### The share of Mo replaced by Bi at which MoTe2 (sheet) reaches a target density of states near the Fermi level

For MoTe2 (sheet), we search for the share of Mo replaced by Bi that brings the density of states near the Fermi level to 0.432 states/eV per atom. A result within 0.005 states/eV per atom counts as a match. The method is PBEsol, and the program is GPAW 26.7.0. The runs are limited to 0, 8.33, 12.5 and 25 %.

We start at 8.33 %. The result is 0.395 states/eV per atom. The value is too low. With only one run, we do not know which direction helps. We try 0 % next and get 0.308 states/eV per atom. A linear estimate from the last two runs gives about 11.9 %. The closest setting we have is 12.5 %. The run there gives 0.417 states/eV per atom. The last change was in the right direction. It was not enough, so we go on to 25 %. This gives 0.430 states/eV per atom. This is within the tolerance of the target, so the search ends.